I search for the pressure that brings the shear modulus of VZn3 (Cu3Au type) to 72.7 GPa ± 0.6 GPa, calculating with PET-OMAD-S in UPET. Available settings: 0, 2, 4 and 8 GPa. Calculations at other settings are not possible.

My first run is at 2 GPa. It gives 70.4 GPa. Too low so far. I probe 4 GPa to see which way the value moves, and obtain 72.8 GPa. This meets the target within the tolerance, which ends the search after two runs.